A bulk modulus of 189.44 GPa, within 2.00 GPa, was sought for YB2 (P6/mmm) by varying the pressure. All runs were performed with PBEsol in VASP. No settings other than 0, 4, 8 and 12 GPa can be used in the calculations.

A first run was made at 0 GPa and gave 173.22 GPa.

Since the first run, at the outermost setting, gave too low a value, only one direction was left open. Accordingly, 4 GPa was examined next, and 188.31 GPa was obtained. The value agrees with the target of 189.44 GPa within the tolerance, and the search was therefore stopped after two runs.